For HgSe (P3_221), the biaxial strain in the (11-20) plane yielding a band gap of 1.19 eV to within 0.01 eV is sought. HSE06+D3(BJ) calculations with the unnamed code are used for this purpose. The search was confined to the discrete settings -1.5, 0, +1.5 and +3 %.

A value of 1.24 eV results from the initial calculation at 0 %.

As this value lies above the target and the direction of change is not yet known, a second run is performed at -1.5 %, giving 1.19 eV. The result falls within the tolerance, and the search was terminated at this point.